# Searching crystals of the Cu3Au type for the desired phonon-limited resistivity at 300 K

The aim here is to find which of 11 crystals of the Cu3Au type has a phonon-limited resistivity at 300 K of 21 μΩ cm within 1 μΩ cm, calculating the phonon-limited resistivity at 300 K with r2SCAN in the unnamed code for one candidate at a time.

Previous calculations supply the Drude plasma energy for all candidates, listed in the table that follows.

| candidate | Drude plasma energy (eV) |
|---|---|
| TiIr3 | 6.01 |
| HfIr3 | 6.00 |
| ScPt3 | 4.93 |
| ZrIr3 | 6.31 |
| InPt3 | 5.00 |
| CuAu3 | 7.46 |
| AgW3 | 6.41 |
| HfRh3 | 6.13 |
| NiW3 | 6.77 |
| Zr3Al | 3.75 |
| ScGa3 | 7.14 |

Since earlier results for crystals of the Cu3Au type mostly pair a higher Drude plasma energy with a lower phonon-limited resistivity at 300 K, candidates were chosen with this in mind.

1. For AgW3, the first candidate, the calculated phonon-limited resistivity at 300 K is 13 μΩ cm.
2. Being too low, the result leads to InPt3, a candidate with a lower Drude plasma energy of 5.00 eV. Its calculation gives 21 μΩ cm.

That matches 21 μΩ cm within the tolerance, so this crystal is the one being looked for.